Finding the biaxial strain in the (001) plane at which Al3InAs2P2 (Pm) reaches a target density

To find the biaxial strain in the (001) plane that brings the density of Al3InAs2P2 (Pm) to 3.588 g/cm³ (tolerance 0.005 g/cm³), we ran a series of SevenNet-0 calculations in SevenNet. Within this study, runs can be made at 0, +0.8, +1.6 and +2.4 % and at no other setting.

We started at +2.4 %, which gives 3.516 g/cm³. At this stage the result was too low. It is known that stretching a crystal usually lowers its density, so +0.8 % was chosen next, giving 3.587 g/cm³. No further settings were tried, as this value falls within the tolerance. The search thus required two runs.